We want the strain along [0001] under uniaxial stress at which the volume per atom of In2AsP (R3m) comes to 26.522 Å³, give or take 0.010 Å³. Calculations with PET-MAD-S 1.6+D3(BJ) in UPET should tell us. The settings available for runs are -1, -0.5, 0, +0.5 and +1 %, and only those.

Starting point: 0 %, which gives 26.645 Å³.

So far the result is too high. We know that stretching a crystal usually gives it more volume, so that points to -1 % as the next setting. It gives 26.525 Å³.

Close enough to the target of 26.522 Å³, so we are done after two runs.